### A search over crystals that contain tin for a chosen volume per atom

Here the question is which crystal among 14 crystals that contain tin reaches a volume per atom of 13.5 Å³, within 0.8 Å³. We calculate the volume per atom candidate by candidate with PBE in VASP 6.6.1.

The following table shows the known mean atomic mass of all candidates.

| candidate | mean atomic mass (u) |
|---|---|
| SnO3 (Pmmm) | 41.68 |
| Be3Sn (I4/mmm) | 36.44 |
| Zr2CdSnTe4 (I-42m) | 115.50 |
| ZnSnN2 (P-3m1) | 53.03 |
| Ca3Sn2N (P6/mmm) | 61.94 |
| Sn4P (Im-3m) | 101.16 |
| WSn (CsCl type) | 151.28 |
| Au3PtSn (Pm-3m) | 180.94 |
| TlSnH3 (F-43m) | 65.22 |
| SnO (Pmma) | 67.35 |
| GeSn2 (P-3m1) | 103.35 |
| SnSe5 (P-6m2) | 85.59 |
| CdSnBi2Te4 (I-42m) | 144.94 |
| Zn2SnO3 (I-4m2) | 49.58 |

Earlier results for crystals that contain tin show that those with a higher mean atomic mass mostly have a larger volume per atom, and we use this to guide the choice of candidates.

We start with SnO, whose volume per atom comes out as 18.3 Å³.

The result lies above the target. Following the rule of thumb, we pick a crystal whose mean atomic mass is lower, namely SnO3 (41.68 u), and obtain 13.9 Å³.

This crystal is therefore the one we were looking for, and the search ends here.